Finding the biaxial strain in the (100) plane that gives Si10GeSn5 (P2) the wanted mean nearest-neighbour distance

Problem: at which biaxial strain in the (100) plane does the mean nearest-neighbour distance of Si10GeSn5 (P2) reach 2.4578 Å, to within 0.0020 Å? We answer this with PBEsol calculations in VASP. Keep in mind that calculations are available only at -1, 0, +1 and +2 %, so the answer has to be one of these settings.

The first run, at 0 %, gives 2.4538 Å. So far the result is too low. Recall that stretching a crystal usually moves its atoms apart. Following that, we try +1 % next and obtain 2.4634 Å. Neither 0 % nor +1 % gives a result within the tolerance, although the target of 2.4578 Å lies between them and they are adjacent settings. The closest result is the one for 0 %, namely 2.4538 Å. A straight-line estimate between the two places the target at about +0.4 %.